Screening crystals of space group C2/m that contain germanium by minimum direct gap

The target was a minimum direct gap of 0.32 eV, within 0.07 eV, among 10 crystals of space group C2/m that contain germanium. Calculations used LDA in VASP 6.6.1, one candidate at a time. The volume per atom of each candidate was known from earlier calculations and is listed below.

```
candidate,volume per atom (Å³)
Hf2SiGeO8,10.291
Zr2SiGeO8,10.495
Si3GeO8,8.073
Si4Ge,20.315
In2Ge2O7,12.683
SiGe3,21.834
SiGePb2O8,10.986
Si3Ge,20.444
SiGeSn2O8,10.134
Si5Ge,20.143
```

Earlier results for crystals of space group C2/m that contain germanium showed that those with a larger volume per atom mostly had a smaller minimum direct gap. This trend guided the choice of candidates.

First, Si4Ge was calculated. Its minimum direct gap came out as 0.79 eV.

Since the value exceeded the target, SiGe3 was chosen for its larger volume per atom of 21.834 Å³. Its result was 0.31 eV.

The match was found here, after two runs.